The question is which of 11 crystals of space group P3 has a band gap of 0.56 eV, within 0.10 eV. The band gap is calculated for one candidate at a time with PBE in GPAW 26.7.0. Before these calculations, all structures were relaxed with PBEsol.

Here is the mean atomic mass of each candidate, known beforehand.

```
candidate   mean atomic mass (u)
Si6GeSn3C2                    52
Si3GeO8                       24
TaNbVN3                       61
MgZn4CdO6                     41
Si2GeSnO8                     31
Si3SnO8                       28
WSiGe2O8                      40
KNaTeO3                       40
Pd6Si2Ge                      85
Mg6TeSeS4                     40
SiGe2SnO8                     35
```

Among crystals of space group P3, the mean atomic mass and the band gap have mostly moved in opposite directions in earlier results: where the mean atomic mass is higher, the band gap is usually smaller. The search uses this as a guide.

First candidate: MgZn4CdO6, with a band gap of 0.93 eV. The result is above the target. I turn to a crystal with a higher mean atomic mass, Si6GeSn3C2 (52 u), which gives 0.60 eV. With this, the crystal that meets the target of 0.56 eV is found, and the search ends.